Finding the strain along [0001] under uniaxial stress that gives GeSn (wurtzite) a chosen density

The question is which strain along [0001] under uniaxial stress brings the density of GeSn (wurtzite) to 5.57 g/cm³, within 0.01 g/cm³. Calculations with r2SCAN in VASP 6.6.1 answer it. The set of possible settings is limited to -2.4, -1.2, 0, +1.2 and +2.4 %.

The first run, at -2.4 %, gives 5.61 g/cm³. So far the result is too high. Since stretching a crystal usually lowers its density, the next setting is 0 %. It gave 5.52 g/cm³. A straight line through the last two results points to roughly -1.3 %. The next run uses -1.2 %, the nearest setting. It yields 5.57 g/cm³. The result lies within the tolerance. No further runs are needed.